Candidates for a given density from crystals that contain magnesium

We look for a crystal among 14 crystals that contain magnesium whose density is 4.286 g/cm³, to within 0.100 g/cm³. Each candidate is calculated in turn, using PET-MAD-S 1.6 in UPET 0.3.1. Each candidate's mean atomic mass is already known. The table below shows these values.

| candidate | structure | mean atomic mass (u) |
|---|---|---|
| MgGeCS | Pmm2 | 35.3 |
| MgCd2AsP | P3m1 | 71.0 |
| MgSiAs2 | I-42d | 50.6 |
| CaMg3F8 | Pm-3m | 22.1 |
| MgCuAsCl | I-4m2 | 49.6 |
| Mg3ZnTe3Se | R3m | 75.0 |
| BaSrMg4Bi4 | P-3m1 | 115.8 |
| MgZn7Se2S6 | P3m1 | 52.0 |
| Mg3BN3 | P4/mmm | 18.0 |
| Mg4TiN4 | P-43m | 22.3 |
| MgZn4Cd3Se8 | P3m1 | 78.4 |
| Mg3ZnCd2Se3S3 | Cm | 58.0 |
| MgSn3C4N8 | R-3m | 33.8 |
| LiMgN | Pnma | 15.1 |

Among crystals that contain magnesium, a higher mean atomic mass mostly goes with a higher density. The search uses this rule to choose the next candidate. Candidate one is MgCd2AsP. Its calculated density is 5.477 g/cm³. Too high, so we move to a lower mean atomic mass. The candidate is MgGeCS, at 35.3 u. The calculation yields 3.487 g/cm³. A straight line through the last two results puts the target at a mean atomic mass of about 49.6 u. Of the crystals left, MgCuAsCl comes nearest with 49.6 u, and it gives 4.245 g/cm³. The tolerance is met by this crystal. The search took three runs in total.